The task: find, among 10 crystals that contain copper, a crystal whose Fermi velocity comes within 0.300 ×10⁵ m/s of 3.872 ×10⁵ m/s. SIESTA computes one candidate after the other with PBE. The table below shows the mean nearest-neighbour distance of every candidate, taken from earlier calculations.

| candidate | mean nearest-neighbour distance (Å) |
|---|---|
| Mn2ZnCu (P4/mmm) | 2.597 |
| CuIr (P4/mmm) | 2.665 |
| CoNiCuPt (Pmmm) | 2.593 |
| CuS (wurtzite) | 2.262 |
| Ti2CoCu (P4/mmm) | 2.601 |
| Ni2CuSn (Heusler) | 2.605 |
| Zr2Cu (I4/mmm) | 2.853 |
| ZnCuO2 (P3m1) | 1.970 |
| AlCuAg (R3m) | 2.642 |
| CdCu2Sn (P-6m2) | 2.602 |

In earlier results for crystals that contain copper, candidates whose mean nearest-neighbour distance is larger mostly have a Fermi velocity that is higher. This guides which one the search tries.

For ZnCuO2, the first candidate, the calculation returns 2.054 ×10⁵ m/s.

The result falls short. The next candidate, CuS, has a larger mean nearest-neighbour distance of 2.262 Å and yields 4.122 ×10⁵ m/s.

With that, the search finds its crystal and ends.